**Setting the volume per atom of MoB2 (P6_3/mmc) by variation of pressure**

Target for this series: a volume per atom of 8.99 Å³ for MoB2 (P6_3/mmc), within 0.02 Å³, by adjusting the pressure. Calculations are done with PW91 in VASP 6.6.1. It should be recorded that runs were possible at 0, 4, 8 and 16 GPa and at no other settings.

A first calculation was made at 0 GPa. It gave 9.22 Å³. Given that pressure lowers the volume per atom, a value that is too high indicates on which side the next setting should lie. Accordingly, 4 GPa was chosen and gave 9.10 Å³. A linear estimate from the last two results places the target near 7.7 GPa. The run at 8 GPa, the closest setting available, gave 8.98 Å³. The target is thus met within the tolerance, and the search concludes.

A complete record of the runs, arranged in the order in which they were performed, is given below.

```
pressure (GPa)  volume per atom (Å³)
0                               9.22
4                               9.10
8                               8.98
```